## The shear strain between [001] and [100] required for a target mean nearest-neighbour distance of VO2 (P4_2/mnm)

At which shear strain between [001] and [100] does the mean nearest-neighbour distance of VO2 (P4_2/mnm) reach 1.9005 Å, within 0.0010 Å? r2SCAN+D3(BJ) calculations in the unnamed code answer this. Calculations are available only at the following settings: 0, +1.5, +3 and +4.5 %.

The first run, at 0 %, gives 1.9067 Å.

Because the first setting lay at the limit of the range and the value came out too high, only one side is left to search. The run at +3 % gives 1.8940 Å.

A linear estimate from the last two runs points to about +1.5 %. The closest setting available is +1.5 %, which gives 1.9004 Å.

The value falls inside the tolerance around the target, 1.9005 Å, and the search ends.

The runs described above are listed below in the order in which they were made.

```
strain (%)  mean nearest-neighbour distance (Å)
0                                        1.9067
3                                        1.8940
1.5                                      1.9004
```